# Volume per atom across crystals that contain gallium: finding a suitable candidate

Among 9 crystals that contain gallium, we want the one whose volume per atom lies within 0.400 Å³ of 11.751 Å³. We calculate the volume per atom for one candidate at a time with MACE-MPA-0, using MACE.

The candidates and their known mean atomic mass are listed below.

\begin{tabular}{lrr}
\hline
candidate & structure & mean atomic mass (u) \\
\hline
GaAuS2 & R-3m & 82.70 \\
Al3GaO6 & R32 & 24.67 \\
Ga2InP3 & Imm2 & 57.86 \\
Ga3Ir & P4\_2/mnm & 100.35 \\
Sc3AlGaBN6 & Cm & 27.20 \\
Zn3Ga & Immm & 66.47 \\
Ga2Ag2TeSe3 & Fmm2 & 89.96 \\
AlGa & Cm & 48.35 \\
Ga2AsP & Ima2 & 61.34 \\
\hline
\end{tabular}

Earlier results for crystals that contain gallium show that those with a higher mean atomic mass mostly have a larger volume per atom. We use this to guide the choice of the next candidate.

Run 1: Ga2InP3, giving 22.759 Å³. To bring the value down toward the target, we try a lower mean atomic mass. Al3GaO6, at 24.67 u, gives 9.039 Å³. The last two results, joined by a straight line, indicate a mean atomic mass of about 31.23 u. The next candidate is therefore Sc3AlGaBN6, whose mean atomic mass of 27.20 u is closest, and the calculation gives 11.740 Å³. That meets the requirement, and this crystal is the one the search was after. The search took three runs.